Problem: which of 9 films with (111) faces that contain aluminium has a work function of 4.338 eV, to within 0.040 eV? We calculate the work function with PBEsol in the unnamed plane-wave code, one candidate at a time. Earlier calculations give the mean nearest-neighbour distance of each candidate, as listed in the table below.

```json
[
  {"candidate": "CeAl3(111)", "crystal structure": "Cu3Au type", "film": "14.9 Å", "mean nearest-neighbour distance (Å)": 2.94},
  {"candidate": "CeYAl6(111)", "crystal structure": "–", "film": "10 Å, Y at the surface", "mean nearest-neighbour distance (Å)": 2.91},
  {"candidate": "AlFe3(111)", "crystal structure": "Cu3Au type", "film": "8.3 Å", "mean nearest-neighbour distance (Å)": 2.47},
  {"candidate": "Ti2Al3Co3(111)", "crystal structure": "–", "film": "8 Å, Al at the surface", "mean nearest-neighbour distance (Å)": 2.40},
  {"candidate": "ScAl3(111)", "crystal structure": "Cu3Au type", "film": "9.4 Å", "mean nearest-neighbour distance (Å)": 2.85},
  {"candidate": "CeMgAl6(111)", "crystal structure": "–", "film": "10 Å, Mg at the surface", "mean nearest-neighbour distance (Å)": 2.87},
  {"candidate": "Al2Au(111)", "crystal structure": "antifluorite", "film": "6.9 Å", "mean nearest-neighbour distance (Å)": 2.57},
  {"candidate": "Al2Ag3(111)", "crystal structure": "–", "film": "12 Å, Al at the surface", "mean nearest-neighbour distance (Å)": 2.81},
  {"candidate": "LaCeAl6(111)", "crystal structure": "–", "film": "10 Å, La at the surface", "mean nearest-neighbour distance (Å)": 2.87}
]
```

In earlier work on films with (111) faces that contain aluminium, crystals with a larger mean nearest-neighbour distance mostly had a smaller work function. We rely on this trend, within films with (111) faces that contain aluminium, to pick the next candidate.

For CeAl3(111), the first crystal we calculate, the work function is 3.482 eV.

As the value falls short of the target, the next candidate is chosen with a smaller mean nearest-neighbour distance. This is Al2Au(111) (2.57 Å), which yields 4.429 eV.

The value exceeds the target. Next is Al2Ag3(111), with a larger mean nearest-neighbour distance, namely 2.81 Å. The calculation gives 4.317 eV.

That makes it the crystal we set out to find.